### Locating the share of Cu replaced by Ag that yields the required density in Cu2GeS3 (Imm2)

The density of Cu2GeS3 (Imm2) is calculated at several values of share of Cu replaced by Ag with PBEsol in VASP, until it reaches 4.549 g/cm³ to within 0.020 g/cm³. Results can only be obtained for 0, 25, 50, 75 and 100 %.

The initial calculation, at 75 %, returns 4.867 g/cm³. The value is above the target. One run alone does not indicate the direction, so a second is made at 25 %, giving 4.676 g/cm³. The last step went the right way but not far enough, so the next run is at 0 %. It gives 4.556 g/cm³. The result is within the tolerance, and no further runs are needed.

For reference, the runs are summarised here in the sequence in which they were made.

| share replaced (%) | density (g/cm³) |
|---|---|
| 75 | 4.867 |
| 25 | 4.676 |
| 0 | 4.556 |